## Screening films with (100) faces for a target ionisation energy

Calculations with PBE in CP2K, one candidate at a time, look for an ionisation energy of 6.93 eV within 0.08 eV among 9 films with (100) faces. Each candidate's band gap is already known from earlier calculations:

```
candidate,crystal structure,film,band gap (eV)
SiGeN2O(100),P2_1,19.3 Å,2.932
MgZnO2(100),Pmn2_1,8.3 Å,2.062
Si4Ge(100),C2/m,"5.6 Å, H-capped",1.872
Li3PSe4(100),I-42m,8.9 Å,1.143
AlGa4P5(100),Imm2,5.8 Å,0.549
Sr2HfTiO6(100),I4/m,11.3 Å,2.978
Sc4InN5(100),I4/m,7.2 Å,1.655
Al3Sb2P(100),I-4m2,4.2 Å,1.190
KAg3Se2(100),C2/m,7.5 Å,0.440
```

Among films with (100) faces, those with a larger band gap have mostly had a higher ionisation energy in earlier results, which guides the search.

Starting with Al3Sb2P(100): ionisation energy 5.15 eV. Below the target, so a larger band gap is tried next. SiGeN2O(100), at 2.932 eV, gives 6.94 eV. The search ends with SiGeN2O(100) at 6.94 eV, meeting 6.93 eV after two runs.